Which of 11 crystals of space group Amm2 has a shear modulus of 17 GPa, to within 3 GPa? We calculate the shear modulus for one candidate at a time, using SevenNet-l3i5 in SevenNet.

The table below lists, for each candidate, the volume per atom obtained in earlier calculations.

| candidate | volume per atom (Å³) |
|---|---|
| YBi3Se2O4 | 18.9 |
| Ti2NiPd3Ge3 | 15.4 |
| Ta7WCN5 | 12.0 |
| Zn3CdTe2SeS | 27.2 |
| B4AsP3 | 12.3 |
| Al2In2As3P | 25.7 |
| Sr2ScTaO6 | 13.7 |
| ScTaPb2O6 | 14.2 |
| Sr2HfTiO6 | 13.4 |
| Nb7WCN5 | 12.2 |
| Mg2CrMoO8 | 13.3 |

For crystals of space group Amm2, earlier results indicate that volume per atom and shear modulus mostly run against each other. A larger volume per atom tends to mean a smaller value of shear modulus, and we let this steer the search.

Beginning with Ti2NiPd3Ge3, we find 35 GPa.

Since the result is too high, we choose YBi3Se2O4, whose volume per atom of 18.9 Å³ is larger. The calculation gives 26 GPa.

This is too high, so we turn to a crystal with a larger volume per atom: Al2In2As3P, whose volume per atom is 25.7 Å³. It gives 29 GPa.

The result for Al2In2As3P moved away from the target, against the rule of thumb, so the volume per atom is not all that counts. We continue the search. We are above the target and therefore move to a larger volume per atom. For Zn3CdTe2SeS, at 27.2 Å³, we find 18 GPa.

This crystal is therefore the one we were looking for.